Finding the biaxial strain in the (001) plane that gives BAs (zinc blende) a chosen density

Our question is at what biaxial strain in the (001) plane the density of BAs (zinc blende) reaches 5.235 g/cm³, allowing a tolerance of 0.010 g/cm³. To answer it, we run calculations with PBE in GPAW 26.7.0. Only -2.4, -1.6, -0.8 and 0 % are available as settings for the runs, and any answer must be chosen from among them.

A first run at 0 % gives us 5.107 g/cm³.

Since the result so far is too low and since stretching a crystal usually lowers its density, the sensible next step is -1.6 %. Running it gives 5.234 g/cm³.

The result lies within the tolerance, which means the search is finished. Reaching 5.235 g/cm³ took two runs.